Using PBE in VASP, we calculate the surface energy of 12 films that contain antimony one by one until we find a value within 0.02 J/m² of 0.39 J/m². Previous calculations provide the mean nearest-neighbour distance for every candidate:

| candidate | crystal structure | film | mean nearest-neighbour distance (Å) |
|---|---|---|---|
| Al2GaSb3(11-20) | P3m1 | 6.6 Å | 2.6896 |
| TaCoSb(110) | half-Heusler | 6.3 Å | 2.5198 |
| LaCuSbO(100) | P4/nmm | 4.1 Å | 2.3972 |
| GaInSb2(010) | Cm | 5.8 Å | 2.9379 |
| Ga3SbP2(010) | Imm2 | 6.1 Å | 2.4293 |
| NiAuSb2(11-20) | P-3m1 | 6.3 Å | 2.6193 |
| GeSnSb2Te5(010) | Cm | 6.2 Å | 2.8115 |
| Al4SbAs2P(11-20) | P3m1 | 4.1 Å | 2.4108 |
| Al2SbAs(11-20) | P3m1 | 8.4 Å | 2.5109 |
| Li3Sb(0001) | P6_3/mmc | 4.2 Å | 2.6143 |
| PdSbS(001) | P2_13 | 9.4 Å | 2.4899 |
| BiSb(11-20) | R3m | 11.2 Å | 2.9308 |

For films that contain antimony, previous results indicate that the surface energy mostly falls as the mean nearest-neighbour distance rises: a larger mean nearest-neighbour distance tends to mean a lower surface energy. The choice of candidate follows this trend. We start with Al2SbAs(11-20). It gives 0.47 J/m². Too high. We move to a crystal with a larger mean nearest-neighbour distance, namely Li3Sb(0001) (2.6143 Å), which gives 0.38 J/m². This crystal falls within the tolerance of the target, so the search ends with it.